You wanted to know what biaxial strain in the (001) plane brings the band gap of WMoSe2S2 (Pm) to 0.847 eV, give or take 0.008 eV. I ran PBE+D3(BJ) calculations in GPAW to find out. The set-up only allows runs at -4.5, -3, -1.5 and 0 %, so I can't check any intermediate values.

To begin with I did a run at 0 % and got 0.750 eV. The first run used a setting at one end of the range, and its result was too low. That leaves only the settings on one side, so I tried -3 % next, which gave 0.842 eV. That falls within the tolerance, so no further runs were needed.